For HfWMo2N4 (C2/m), I searched for the biaxial strain in the (001) plane that gives a volume per atom of 10.72 Å³, within 0.02 Å³. The runs used PBE in VASP. The settings available to me are 0, +1, +2 and +3 %, and nothing in between.

The first run, at 0 %, gives 10.57 Å³. Right now the value is too low. Since stretching a crystal usually gives it more volume, I moved to +1 %. The value there is 10.72 Å³. That is close enough to the target of 10.72 Å³, and I stopped there.